Sought is the share of Te replaced by Se at which BiSbTe3 (single layer) has a lattice parameter a of 4.18 Å (within 0.02 Å). Calculations with PBEsol in VASP 6.6.1 are used for this. Runs can be performed at the following settings only: 0, 16.7, 66.7, 83.3 and 100 %.

First, 16.7 % is tried. This gives 4.25 Å. This lies above the target. To see which way to go, a second run is made at 0 %, which gives 4.29 Å. The last two runs are joined by a straight line, which meets the target at about 46 %. The nearest setting, 66.7 %, gives 4.13 Å. The target of 4.18 Å could not be met within the tolerance. It lies between the results for 16.7 % and 66.7 %, two neighbouring settings, of which 66.7 % comes closer with 4.13 Å. Interpolating linearly between the two results, 4.18 Å is reached at about 46 %.